At what strain along [111] under uniaxial stress does the density of PbTe (rock salt) reach 7.92 g/cm³, within 0.01 g/cm³? Calculations with PBEsol in CP2K 2026.2 answer this. The settings that can be computed are 0, +1.2, +2.4 and +3.6 %.

Starting at 0 % gives a value of 8.00 g/cm³. A value that is too high calls for a change of setting. It is known that stretching a crystal usually lowers its density. This points to +2.4 %. With +2.4 %, the value is 7.95 g/cm³. A linear estimate from the last two runs puts the target near +3.8 %. The run is made at +3.6 %, the closest available setting. The result is 7.92 g/cm³. This lies close enough to the target of 7.92 g/cm³. The search stops after three runs.